Which of 14 crystals that contain sulfur has a Debye temperature of 190.0 K, to within 10.0 K? To answer this, candidates are calculated one after another with PBEsol, using VASP.

The candidates and their volumes per atom, as known from earlier calculations, are summarised below.

| candidate | volume per atom (Å³) |
|---|---|
| Y3BiSeSO4 (Amm2) | 16.961 |
| Mg4TeSe2S (I-42m) | 26.773 |
| Mg3HgSeS3 (P3m1) | 24.140 |
| SiS2 (Cc) | 22.940 |
| Cd4TeSeS2 (I-4) | 27.775 |
| Hg5TeSeS3 (R3m) | 27.919 |
| Ba2HfSe2S2 (I4/mmm) | 27.791 |
| ScPb3S4 (Pm-3m) | 23.828 |
| GeSnS2 (Pm) | 21.232 |
| ZnBeS2 (Pmc2_1) | 16.577 |
| CdHg3S4 (Cm) | 25.353 |
| GePbSeS (R3m) | 23.639 |
| Y2PS (P4/mmm) | 21.152 |
| TaCu3SeS3 (R3m) | 20.517 |

Earlier results for crystals that contain sulfur show that those with a larger volume per atom mostly have a lower Debye temperature, and this guides the choice of candidates.

The search started from Y2PS, for which the calculated Debye temperature is 444.1 K. Since the value exceeds the target, the next candidate was chosen with a larger volume per atom. This is Hg5TeSeS3, at 27.919 Å³, and the result was 148.9 K. Joining the last two results by a straight line gives a volume per atom of about 26.977 Å³ for the target. Among those left, Mg4TeSe2S (26.773 Å³) is nearest, and its result was 239.7 K. From a linear estimate through the last two points, a volume per atom of about 27.400 Å³ is expected to meet the target. Cd4TeSeS2, with 27.775 Å³, lies closest, and it gave 190.4 K. This crystal meets the requirement, and the search is accordingly closed.